Target: a density of 4.308 g/cm³ ± 0.100 g/cm³ for CdHg3S4 (P-43m). Setting varied: share of Hg replaced by Zn. Method: PBEsol in SIESTA. Runs are available only at 0, 33.3, 66.7 and 100 %.

The first run, at 0 %, gives 6.860 g/cm³. With the first run at an end of the range and its result too high, the remaining candidates lie on one side. 66.7 % is run next and gives 5.335 g/cm³.

The step helped but did not suffice. At 100 %, further along, the result is 4.341 g/cm³. The result matches the target of 4.308 g/cm³ within the tolerance, so the search stops after three runs.